# Which share of N replaced by C gives AlN (wurtzite) the gap between filled and empty levels we want?

At which share of N replaced by C does the gap between filled and empty levels of AlN (wurtzite) reach 0.038 eV, within 0.100 eV? I answer this with PBEsol calculations in GPAW 26.7.0. I can only run the calculations at 0, 4.17, 6.25 and 12.5 %, so the answer must be picked from these settings.

Starting at 6.25 %, I obtain 0.298 eV. This is too high, and one run does not tell me which way to go. So I make a second run at 0 %, which gives 4.063 eV.

The last step went the wrong way, so I try 12.5 %, on the other side. This gives 0.000 eV. The result lies within the tolerance, so I am done after three runs. Between the runs, an interpolation puts the exact value of 0.038 eV at about 11.70 %.

The following table gathers the runs described above, listed in the order I ran them.

| share replaced (%) | gap between filled and empty levels (eV) |
|---|---|
| 6.25 | 0.298 |
| 0 | 4.063 |
| 12.5 | 0.000 |